The aim was to find which of 12 crystals that contain calcium had a density of 6.7 g/cm³, within 0.1 g/cm³. The density was calculated for one candidate at a time with LDA in SIESTA.

The table below gives the known mean atomic mass of every candidate.

```
candidate           mean atomic mass (u)
Sr2CaMoO6 (Fm-3m)                   40.7
BaCaZr2O6 (I-42m)                   45.6
CaPt5 (P6/mmm)                     169.2
Ca2MgSbN (P4/mmm)                   48.0
Ca2MgS3 (P-3m1)                     33.4
Ba2CaMoO6 (I4/m)                    50.7
BaCaScTaO6 (F-43m)                  49.9
CaMgC2O6 (R-3)                      18.4
Ba3CaRu2O9 (P-3m1)                  53.2
Ca4SiI2Br2 (P-42m)                  66.9
CaMg2N2 (P-3m1)                     23.3
SrCaPI (Pmm2)                       71.4
```

Earlier data on crystals that contain calcium linked a higher mean atomic mass with a higher density in most cases. This relation, limited to crystals that contain calcium, directed the search.

1. The first candidate was BaCaScTaO6, with a calculated density of 6.4 g/cm³.
2. Too low. A higher mean atomic mass was sought, and Ba3CaRu2O9, at 53.2 u, gave 6.7 g/cm³.

This was the crystal sought, and the search for 6.7 g/cm³ ended after two runs.